Which of 10 films that contain titanium has an electron affinity of 3.55 eV, within 0.10 eV? We calculate the electron affinity one candidate at a time with r2SCAN in the unnamed code. The geometries used here come from earlier relaxations with PBEsol.

The table below lists the band gap for every candidate, taken from earlier calculations.

```
candidate,crystal structure,film,band gap (eV)
Ti3O5(001),Cmcm,5.0 Å,1.2
HfTiO4(100),C2/m,12.1 Å,3.9
TiO2(110),–,"10 Å, O at the surface",1.8
TiSiN2O(010),Cc,8.7 Å,2.1
CdTiO3(10-11),R-3,4.3 Å,2.9
TiCdCu2S4(100),I-42m,10.9 Å,0.9
TiCrO4(100),Pmn2_1,7.3 Å,0.2
HfTiCo2Sb2(11-20),R3m,8.4 Å,0.3
TiWO4(100),Imm2,4.0 Å,0.7
TiNiO3(0001),R-3,18.1 Å,0.5
```

For films that contain titanium, earlier results suggest that the electron affinity is mostly smaller where the band gap is larger, and the search follows this trend. The first candidate is TiO2(110), with an electron affinity of 6.00 eV. The result is above the target. Next is HfTiO4(100), with a larger band gap of 3.9 eV, giving 3.60 eV. With this result the crystal meets the target of 3.55 eV, and we stop after two runs.